**Finding the biaxial strain in the (11-20) plane that brings HgTe (wurtzite) to a chosen mean nearest-neighbour distance**

At which biaxial strain in the (11-20) plane does the mean nearest-neighbour distance of HgTe (wurtzite) reach 2.858 Å, within 0.001 Å? Calculations with PBEsol in CP2K answer this. We can compute the crystal only at -1.5, -0.75, 0, +0.75 and +1.5 %.

Starting at 0 %, we get 2.848 Å. So far the result is too low, and physics points the way: stretching a crystal usually moves its atoms apart. The search therefore tries +0.75 % and obtains 2.853 Å. A linear estimate from the last two results points to about +1.50 %. We run the closest setting, +1.5 %, and get 2.858 Å. With 2.858 Å at +1.5 %, the search reaches its goal of 2.858 Å after three runs.